## Screening crystals of space group R3m by elastic constant C44

We look for a crystal with an elastic constant C44 of 15.17 GPa, within 1.00 GPa. There are 9 crystals of space group R3m to choose from. Each candidate is calculated on its own, with SevenNet-l3i5+D3(BJ) in SevenNet 0.13.0.

Earlier calculations provide one more number per candidate, the mean nearest-neighbour distance. See the table.

```
candidate	mean nearest-neighbour distance (Å)
Zn4CdS5	2.3455
Cs2PbI3Cl3	2.9994
Cs2SnI3Cl3	2.9166
Cs2GeI3Cl3	2.8002
GaInS2	2.4348
ZnInTlO4	2.0989
ZrHfPb2O6	2.1255
Zn4CdTe5	2.6597
WS2	2.4096
```

Among crystals of space group R3m, the elastic constant C44 is mostly lower where the mean nearest-neighbour distance is larger. This is known from earlier results. We choose candidates with it in mind.

For GaInS2, the first candidate, the elastic constant C44 is 3.24 GPa. The result is too low, so we go to a smaller mean nearest-neighbour distance. The next candidate is ZrHfPb2O6 (mean nearest-neighbour distance 2.1255 Å). We get 47.06 GPa. A straight line through the last two results reaches the target at a mean nearest-neighbour distance of about 2.3506 Å. The nearest remaining candidate is Zn4CdS5, with 2.3455 Å. We get 20.29 GPa. A straight line through the last two results puts the target at a mean nearest-neighbour distance of about 2.3876 Å. Of the crystals left, WS2 comes nearest, with 2.4096 Å. It gives 15.30 GPa. This matches the target of 15.17 GPa. The search ends here.